I want the thickness of a film with (11-20) faces at which Al2O3 (R3m) has a mean nearest-neighbour distance of 1.7821 Å, to within 0.0010 Å. The runs are PET-OMAD-S calculations in UPET. My calculations are restricted to 6, 7.5, 9.1 and 10.6 Å, so the answer has to come from those runs.

Run 1, at 10.6 Å, gives 1.8105 Å. Result of the first run too high, and that run used the extreme setting at its end of the range. So I can only move one way. 7.5 Å gives 1.7967 Å. Still short of the target in the same direction, so next is 6 Å. Result: 1.7818 Å. This is close enough to 1.7821 Å, and the search ends.